Task: among 13 crystals of space group R-3c, find one with an elastic constant C44 of 74.25 GPa, within 2.00 GPa. Each candidate is calculated in turn with PBE in VASP 6.6.1.

Earlier calculations provide the volume per atom. The table shows it for each candidate.

\begin{tabular}{lr}
\hline
candidate & volume per atom (Å³) \\
\hline
AlCl3 & 21.13 \\
LaGaO3 & 12.19 \\
NbCuO3 & 11.28 \\
Al2O3 & 8.76 \\
AlH3 & 8.55 \\
LiBiO3 & 12.43 \\
AlBO3 & 8.15 \\
MgOsO3 & 10.72 \\
Sr3CaPtO6 & 14.73 \\
Y2O3 & 14.77 \\
GaBO3 & 8.94 \\
In2O3 & 13.28 \\
AlF3 & 11.60 \\
\hline
\end{tabular}

Earlier results for crystals of space group R-3c show that a larger volume per atom mostly goes with a lower elastic constant C44. We use this to choose. Al2O3 is calculated first. Its elastic constant C44 is 131.60 GPa. Above the target. The next candidate, Y2O3, has a larger volume per atom of 14.77 Å³. It gives 64.15 GPa. A linear estimate from the last two results gives a volume per atom of about 13.87 Å³. The closest remaining candidate is In2O3 (13.28 Å³). Its result is 56.23 GPa. In2O3 went the wrong way, against the rule of thumb. The volume per atom alone does not decide the result. We continue. Since the value lies below the target, we take MgOsO3, whose volume per atom is smaller at 10.72 Å³. Its result is 74.59 GPa. This crystal matches the target. The search ends.